**How we picked a crystal by its transverse speed of sound from crystals of space group R32**

Among 14 crystals of space group R32, we looked for a crystal whose transverse speed of sound came to 3.5 km/s, to within 0.1 km/s, running r2SCAN in the unnamed plane-wave code for one candidate at a time.

We already had the mean atomic mass for each candidate, as the table below shows.

<table>
<tr><th>candidate</th><th>mean atomic mass (u)</th></tr>
<tr><td>Ta2VN3</td><td>75.81</td></tr>
<tr><td>ScInO3</td><td>41.55</td></tr>
<tr><td>TaMo2N3</td><td>69.15</td></tr>
<tr><td>Nb3W5</td><td>149.74</td></tr>
<tr><td>GaInTe3</td><td>113.47</td></tr>
<tr><td>TaV2N3</td><td>54.14</td></tr>
<tr><td>AlInO3</td><td>37.96</td></tr>
<tr><td>Ta2NbN3</td><td>82.80</td></tr>
<tr><td>Ti3Ta3Al2</td><td>92.55</td></tr>
<tr><td>GaInSe3</td><td>84.29</td></tr>
<tr><td>YGaO3</td><td>41.33</td></tr>
<tr><td>In4Se3S3</td><td>79.24</td></tr>
<tr><td>GaInS3</td><td>56.14</td></tr>
<tr><td>GaInO3</td><td>46.51</td></tr>
</table>

Among crystals of space group R32, earlier results showed a higher mean atomic mass mostly going with a lower transverse speed of sound, and that guided which candidate we picked.

The first candidate was GaInSe3, and its transverse speed of sound came out as 1.8 km/s. To bring the value up, the next pick had a lower mean atomic mass. It was AlInO3, whose mean atomic mass was 37.96 u, and the result was 4.0 km/s. A straight line through the last two results put the target at a mean atomic mass of about 48.49 u. Of the crystals left, GaInO3 came nearest, with 46.51 u, and it gave 3.4 km/s. That matched 3.5 km/s, which made this the crystal we had been after.